The task is to find a crystal with a density of 4.28 g/cm³, within 0.08 g/cm³. There are 11 crystals of space group I-4m2 that contain phosphorus to choose from. We calculate them one by one with SevenNet-0 in SevenNet 0.13.0.

For each candidate we already know the mean atomic mass:

| candidate | mean atomic mass (u) |
|---|---|
| GaIn4As2P3 | 77 |
| GaIn2As2P | 80 |
| In5AsP4 | 77 |
| Ga5AsP4 | 55 |
| TiTaPN | 68 |
| ErAlP2O8 | 32 |
| BaNbMnP2 | 69 |
| Al5AsP4 | 33 |
| Ga2SbP3 | 59 |
| Ga2In3P5 | 64 |
| Al3Sb2P | 59 |

Earlier results for crystals of space group I-4m2 that contain phosphorus show a pattern. Those with a higher mean atomic mass mostly have a higher density. We use this to choose the next candidate.

We begin with In5AsP4 and obtain 4.76 g/cm³. This is too high. So we pick a crystal with a lower mean atomic mass: BaNbMnP2, with 69 u. It gives 5.60 g/cm³. This goes against our guide. The result for BaNbMnP2 is further from the target. Clearly the mean atomic mass does not decide everything. The search goes on. Since the value is too high, the next candidate should have a lower mean atomic mass. We take Ga5AsP4 (55 u) and find 4.26 g/cm³. This crystal meets the target of 4.28 g/cm³. The search ends after three runs.